Which strain along [001] under uniaxial stress brings the density of Sc2GeTe2Se2 (Imm2) to 5.097 g/cm³, give or take 0.008 g/cm³? The calculations below, done with PBE in SIESTA, settle it. Runs were only possible at -3.6, -2.4, -1.2 and 0 %, so the answer is limited to those points.

At −3.6 %, the first calculation comes out at 5.195 g/cm³. So far the result is too high, and stretching a crystal usually lowers its density. That points to −2.4 %, and running it gave 5.146 g/cm³. From a linear estimate through the last two runs, the target should be near −1.2 %. The closest available setting, −1.2 %, gives 5.097 g/cm³. That is within tolerance of the target, so the search stops here.